At which biaxial strain in the (001) plane does the volume per atom of CuAu2Sn3 (C2/m) reach 22.620 Å³, within 0.020 Å³? We answer this with PBE calculations in GPAW. Our calculations admit no settings other than 0, +0.5, +1 and +1.5 %.

At 0 %, the starting point, the calculation yields 22.303 Å³. So far the value is too low. Given that stretching a crystal usually gives it more volume, the search turns to +1 %, where the calculation yields 22.513 Å³. A straight line through the two latest runs meets the target near +1.51 %. The closest setting on offer is +1.5 %. It returns 22.633 Å³. Here the result reaches the target of 22.620 Å³ within the tolerance, and the search ends.